Finding the biaxial strain in the (001) plane that sets the volume per atom of Hf3Ni2Si3 (Cmcm)

Task: find the biaxial strain in the (001) plane at which Hf3Ni2Si3 (Cmcm) has a volume per atom of 15.37 Å³, within 0.02 Å³. The runs use PET-OMat-S in UPET. The choice of setting is limited to 0, +0.5, +1 and +1.5 %.

Start at 0 %. The result is 15.26 Å³. The current value is too low. Physics tells us that stretching a crystal usually gives it more volume. This points to +0.5 %, which gives 15.36 Å³. This is within the tolerance. The search ends.